Our target is a band gap of 2.513 eV, within 0.100 eV, among 12 films that contain gallium. The band gap is calculated one crystal at a time with PBE in the unnamed plane-wave code. We start from known values. Earlier calculations give the following mean nearest-neighbour distances:

\begin{tabular}{lrrr}
\hline
candidate & crystal structure & film & mean nearest-neighbour distance (Å) \\
\hline
ScAl3Ga2N6(010) & C2/m & 4.5 Å & 2.038 \\
AlGaO3(100) & C2/m & 6.0 Å & 1.825 \\
Ga3InPt2(001) & – & 8 Å, In at the surface & 2.618 \\
GaIn2As2N(100) & Imm2 & 5.9 Å & 2.215 \\
Al3GaInAs5(11-20) & R3m & 6.2 Å & 2.487 \\
Ga2InAu2(0001) & P6\_3/mmc & 19.7 Å & 2.677 \\
GaHg2PtPb2(11-20) & R-3m & 9.5 Å & 2.861 \\
Al2Ga2InAs2P3(010) & Cm & 4.0 Å & 2.360 \\
Sc2Ta2GaAs(110) & F222 & 4.5 Å & 2.718 \\
GaInAs2(11-20) & P3m1 & 6.3 Å & 2.522 \\
LuGaO3(11-20) & R3c & 5.4 Å & 1.968 \\
AgGaS2(110) & – & 8 Å, S at the surface & 2.319 \\
\hline
\end{tabular}

Earlier results give a guide for films that contain gallium: when the mean nearest-neighbour distance is larger, the band gap is mostly smaller. The first candidate, Al2Ga2InAs2P3(010), comes out at 1.901 eV. Below the target, so we choose GaIn2As2N(100), whose mean nearest-neighbour distance of 2.215 Å is smaller, and obtain 0.665 eV. GaIn2As2N(100) does not follow the rule of thumb, as its result lies further from the target. So the mean nearest-neighbour distance alone does not settle it, and we continue. Since the result is below the target, we pick AlGaO3(100), with a smaller mean nearest-neighbour distance of 1.825 Å. Result: 3.067 eV. By a linear estimate, the target should sit at a mean nearest-neighbour distance near 1.915 Å. So we try LuGaO3(11-20), whose mean nearest-neighbour distance of 1.968 Å is closest, and obtain 2.533 eV. That matches 2.513 eV within the tolerance, so this crystal is our answer.